Strain normal to the plane of InCuPI (I2_12_12_1) as a function of biaxial strain in the (100) plane

This search determines the biaxial strain in the (100) plane that gives InCuPI (I2_12_12_1) a strain normal to the plane of -3.64 % within 0.40 %. Each run is a PET-OMat-S calculation in UPET 0.3.1. The available settings are limited to -3, -1.5, +1.5 and +3 %.

The search begins at -3 %, which gives 3.76 %.

The value so far is too high. Since a crystal that is stretched in a plane usually gets thinner across it, the next setting is -1.5 %, which gives 1.89 %.

The last two runs define a straight line that meets the target at about +2.9 %. Running at the nearest available setting, +3 %, gives -3.76 %.

This is within the tolerance, and the search ends here.